**Searching among crystals of space group I4mm that contain ruthenium for a chosen elastic constant C11**

This search asks which of 8 crystals of space group I4mm that contain ruthenium reaches an elastic constant C11 of 250 GPa, with a tolerance of 10 GPa. The calculations use PET-OMat-S in UPET 0.3.1 and treat the candidates one by one. For each candidate we also know the mean nearest-neighbour distance from previous calculations. These values are collected in the following table.

| candidate | mean nearest-neighbour distance (Å) |
|---|---|
| CoPdRuSi6 | 2.3761 |
| CoNiRuSi6 | 2.3453 |
| NiIrRu | 2.6147 |
| Al3NiRu | 2.5310 |
| NiRhRu | 2.5967 |
| AlCuRu | 2.5547 |
| CoRhRu | 2.5704 |
| CoPtRuSi6 | 2.3783 |

A helpful pattern comes from earlier results for crystals of space group I4mm that contain ruthenium: when the mean nearest-neighbour distance is larger, the elastic constant C11 is mostly higher too. We use this to decide where to look.

We begin with CoPdRuSi6, whose elastic constant C11 comes out as 187 GPa. Since the result is too low, the next candidate should have a larger mean nearest-neighbour distance. CoPtRuSi6, at 2.3783 Å, gives 213 GPa. The result is too low. Following our rule, we turn to Al3NiRu, which has a larger mean nearest-neighbour distance of 2.5310 Å, and obtain 250 GPa. This crystal therefore meets the target of 250 GPa within the tolerance, and the search stops after three runs.